**Finding a crystal with a chosen lattice parameter c among crystals of space group F222**

The question is which of 9 crystals of space group F222 has a lattice parameter c of 8.9599 Å, within 0.0300 Å. The lattice parameter c is calculated for one candidate at a time with revPBE in SIESTA 5.4.2. The following table lists each candidate with its mean atomic mass.

```json
[
  {"candidate": "TiVGe4", "mean atomic mass (u)": 65},
  {"candidate": "SrYIr4C4", "mean atomic mass (u)": 99},
  {"candidate": "SrYPd4C4", "mean atomic mass (u)": 65},
  {"candidate": "TiPdSi", "mean atomic mass (u)": 61},
  {"candidate": "TiSiGe", "mean atomic mass (u)": 50},
  {"candidate": "TiPtSi", "mean atomic mass (u)": 90},
  {"candidate": "HfSiGe", "mean atomic mass (u)": 93},
  {"candidate": "TiNbGe4", "mean atomic mass (u)": 72},
  {"candidate": "TiTaGe4", "mean atomic mass (u)": 87}
]
```

For crystals of space group F222, the mean atomic mass and the lattice parameter c tend to rise together. A higher mean atomic mass usually means a larger lattice parameter c. The search uses this pattern.

1. The calculation for HfSiGe comes first. Its lattice parameter c is 9.1013 Å.
2. The value is too high. The search moves to a lower mean atomic mass. For TiTaGe4, with 87 u, the result is 8.9540 Å.

The result for TiTaGe4 is 8.9540 Å. This satisfies the target. In total, two runs were needed.